# Finding the crystal among crystals of space group Immm with the wanted band gap

Among 8 crystals of space group Immm, we are looking for a band gap of 4.15 eV, within 0.10 eV, calculating one candidate after another with PBE in GPAW. For the geometry, we relied on structures relaxed earlier with LDA.

The mean atomic mass is already known for every candidate and is listed below.

```
candidate  mean atomic mass (u)
SiGeSn2O8                 38.84
SiGe3O8                   31.16
Si3GeO8                   23.74
Co2NiSi6                  38.34
Zr2GeSnO8                 41.81
Hf2GeSnO8                 56.36
Sc3In2N5                  43.45
TaNb2C3                   67.13
```

Among crystals of space group Immm, a higher mean atomic mass has mostly gone with a smaller band gap in earlier results, so that is our guide here.

Starting with Co2NiSi6, we get a band gap of 0.00 eV.

Since we fell short, the next candidate is Si3GeO8, whose mean atomic mass is lower at 23.74 u. It comes out at 4.12 eV.

With that, we have found the crystal we wanted, and no further candidates need checking.